# Screening crystals of four elements by effective electron mass

The search covers 11 crystals of four elements and looks for an effective electron mass of 3.44 mₑ ± 0.02 mₑ. Each candidate gets its own PBE calculation in CP2K 2026.2. These calculations use structures relaxed earlier with r2SCAN. The table lists the minimum direct gap of every candidate, taken from earlier calculations.

```
candidate    structure  minimum direct gap (eV)
K4ZnAsP            R3m                     0.99
BaTi2PbO6         Amm2                     2.44
LaSc5Al2O12         Cm                     3.97
KLaZr2O6        P4/mmm                     3.22
CdPbSeS           P3m1                     0.77
HfSiSn2O8         Pmmm                     1.58
Si2GeSnS8           P3                     1.08
LaMgAlO4          I4mm                     2.65
Sr2TiPbO6        Fm-3m                     1.98
BaZr2PbO6         Cmcm                     3.26
ZrSnPb2Se6          Cm                     0.90
```

Earlier results for crystals of four elements show a trend: the minimum direct gaps and effective electron masses mostly rise together. This trend steers the choice of the next candidate.

We start with HfSiSn2O8. Its effective electron mass comes out as 0.28 mₑ. That is too low, so the next candidate has a larger minimum direct gap: LaSc5Al2O12, at 3.97 eV. It gives 3.45 mₑ. The value falls within the tolerance, which makes this the crystal the search looks for.